Among 10 crystals of space group P4/mmm, one with an elastic constant C44 of 94.3 GPa within 2.0 GPa is sought. Each candidate is calculated separately using EAM in LAMMPS.

For each candidate, the volume per atom is already known from earlier calculations and is shown in the table.

```
candidate,volume per atom (Å³)
Fe5Co4Ni,11.404
CoPt,12.881
NiPd,13.135
Fe4Co5Ni,11.321
AlFeCo2,12.216
PdPt,14.746
FeNi2Pd,12.255
TiAgPt2,15.752
FeNiPdPt,13.035
CoMo3,14.885
```

Earlier results for crystals of space group P4/mmm show that those with a larger volume per atom mostly have a lower elastic constant C44. This was used to guide the choice.

1. For the first candidate, NiPd, the result is 79.2 GPa.
2. The value is below the target, and FeNi2Pd, with a smaller volume per atom of 12.255 Å³, is tried next. It gives 82.0 GPa.
3. Since the value is too low, the next candidate should have a smaller volume per atom. Fe4Co5Ni (11.321 Å³) is chosen and gives 125.8 GPa.
4. From the last two results, a linear estimate gives roughly 11.993 Å³ for the volume per atom. The candidate left that comes nearest is AlFeCo2 (12.216 Å³). It gives 93.1 GPa.

Since the result agrees with 94.3 GPa, this crystal is the one that was looked for.